## Search among crystals of space group R3c that contain oxygen for a specified value of the Debye temperature

The task is to identify which of 9 crystals of space group R3c that contain oxygen has a Debye temperature of 471.38 K within 10.00 K. Candidates are calculated one after another with SevenNet-l3i5, using SevenNet 0.13.0.

The candidates are listed below together with their mean atomic masses, which are known in advance.

```
candidate,mean atomic mass (u)
HfZnO3,58.37
ZrZnO3,40.92
RuBiO3,71.61
PbGeO3,65.57
AlInO3,37.96
HfNiO3,57.04
YTiO3,36.95
ScAlO3,23.99
TiAlO3,24.57
```

Earlier results for crystals of space group R3c that contain oxygen show that those with a higher mean atomic mass mostly have a lower Debye temperature. This was used to guide the choice of candidates.

1. For PbGeO3, the first candidate, the Debye temperature is calculated to be 372.65 K.
2. A crystal with a lower mean atomic mass is required because the result lies below the target. HfNiO3, with a mean atomic mass of 57.04 u, is calculated next and gives 433.51 K.
3. Since the value is too low, the search moves to a lower mean atomic mass. For ZrZnO3, with 40.92 u, 469.01 K is obtained.

This is within the tolerance of the target, 471.38 K, and this crystal is therefore identified as the one sought. The search ended after three runs.